We sought the share of Nb replaced by Ag at which Nb (bcc) had a density of 8.821 g/cm³, within 0.080 g/cm³, and answered the question with r2SCAN in GPAW. Calculations could be performed at 0, 25, 50, 75 and 100 %, and at these settings alone.

A first run was made at 50 %. It gave 9.346 g/cm³.

As the result lay above the target and the direction was not yet known, a second run was made at 75 %. This gave 10.005 g/cm³.

A straight line through the last two runs reached the target at about 30 %. The nearest available setting was 25 %, which gave 8.992 g/cm³.

The value had moved the right way but not far enough. The next run was made further along, at 0 %, and gave 8.572 g/cm³.

No setting met the tolerance. The target of 8.821 g/cm³ fell between the results for the adjacent settings 0 % and 25 %, of which 25 % came closer with 8.992 g/cm³. Linear interpolation placed the target at about 15 %.